This search looks through 15 crystals that contain platinum for a mean nearest-neighbour distance of 2.64 Å, within 0.02 Å. I ran rMS-RPBEl calculations in VASP for one candidate after another.

The candidates and their known mean atomic mass are as follows.

| candidate | mean atomic mass (u) |
|---|---|
| BaPtSi3 (I4mm) | 83.3 |
| TiAlPt2 (P4/mmm) | 116.3 |
| Al3Pt2 (P-3m1) | 94.2 |
| Pt3W (I4/mmm) | 192.3 |
| PtSi (Pnma) | 111.6 |
| PdPtSe4 (P2_1/c) | 102.9 |
| PtSe2 (Pa-3) | 117.7 |
| PtSi2 (fluorite) | 83.8 |
| PdPtSi2 (Pmn2_1) | 89.4 |
| Pt4Si5Ge3 (P-43m) | 94.9 |
| Ag3Pt (I4/mmm) | 129.7 |
| Ag3Pt (Cu3Au type) | 129.7 |
| FeNiPt2 (P4/mmm) | 126.2 |
| TiPtGe (half-Heusler) | 105.2 |
| Pt4Si3Ge5 (P-43m) | 102.3 |

To choose among the candidates, I rely on earlier results for crystals that contain platinum, which show that those with a higher mean atomic mass mostly have a larger mean nearest-neighbour distance. My first calculation was for PdPtSi2. It gave 2.43 Å. To bring the value up, I picked Ag3Pt (I4/mmm), with a higher mean atomic mass (129.7 u), and got 2.85 Å. A straight line through the last two results puts the target at a mean atomic mass of about 109.5 u. Of the remaining candidates, PtSi comes nearest (111.6 u), and it gave 2.43 Å. The two latest results, joined by a straight line, point to a mean atomic mass of roughly 120.6 u. I chose PtSe2, whose mean atomic mass of 117.7 u is closest, and got 2.54 Å. The result is below the target. Next came FeNiPt2, with a higher mean atomic mass of 126.2 u, which gave 2.64 Å. That matches the target of 2.64 Å within the tolerance, so this is the crystal I was after.